## Selection of a crystal by density from crystals of space group Fmmm

This search runs through 13 crystals of space group Fmmm one at a time, calculating the density with PBE in VASP 6.6.1, until one gives 2.6 g/cm³ within 0.2 g/cm³. Candidates, with their mean atomic mass as already known:

```
candidate,mean atomic mass (u)
Na2Te2H,60.4
Be3H2,5.8
Be2S,16.7
SnTe,123.2
NaB2,14.9
Ti2MoGe6,69.7
KCd2P2,65.2
ZrH5,16.0
Ti4Ta,74.5
Ge2F,54.8
GeSn2,103.3
BaCd3Se4,98.8
WC,97.9
```

The search is guided by earlier results for crystals of space group Fmmm, in which a higher mean atomic mass mostly came with a higher density. For BaCd3Se4, the first candidate, the density is 3.7 g/cm³. Since the value is above the target, the search moves to a lower mean atomic mass. Ti4Ta, at 74.5 u, yields 7.1 g/cm³. Contrary to the rule of thumb, Ti4Ta lies further from the target. Factors other than the mean atomic mass play a part. The search goes on. Since the value is above the target, the search moves to a lower mean atomic mass. Be3H2, at 5.8 u, yields 1.1 g/cm³. A straight line through the last two results puts the target at a mean atomic mass of about 23.0 u. Of the remaining candidates, Be2S comes nearest (16.7 u) and gives 2.0 g/cm³. This is too low, so the next candidate has a higher mean atomic mass: Na2Te2H, with 60.4 u. It gives 2.6 g/cm³. This crystal is the one sought, and the search stops after five runs.